Which of 12 crystals of three elements has a bulk modulus of 112 GPa, within 5 GPa? To find out, the bulk modulus is calculated with PBE in SIESTA 5.4.2 for one candidate at a time. Each candidate has a mean nearest-neighbour distance known from earlier calculations. These values appear in the following table.

| candidate | mean nearest-neighbour distance (Å) |
|---|---|
| Cd4TeSe3 (P-43m) | 2.7308 |
| AlGa2Sb3 (I-4m2) | 2.7036 |
| Ca2AsH (P4/mmm) | 2.5628 |
| MgGeN2 (R3m) | 1.9088 |
| PdPtSi (half-Heusler) | 2.4845 |
| SrNbO3 (cubic perovskite) | 2.2018 |
| Zn3CdO4 (P-43m) | 2.0435 |
| NaCdO2 (P4/mmm) | 2.2979 |
| Cd2SnO4 (Imma) | 2.1619 |
| NaZnH3 (cubic perovskite) | 1.9989 |
| Sc3InC (Pm-3m) | 2.4691 |
| LiAgSe (half-Heusler) | 2.7411 |

In the search that follows, one guide is the trend seen earlier for crystals of three elements: where the mean nearest-neighbour distance is larger, the bulk modulus is mostly lower.

For Zn3CdO4, the first candidate, the calculation gives 130 GPa. This is too high, so a crystal with a larger mean nearest-neighbour distance comes next: Cd2SnO4, with 2.1619 Å. It gives 115 GPa. This crystal is the one sought, and the search ends after two runs.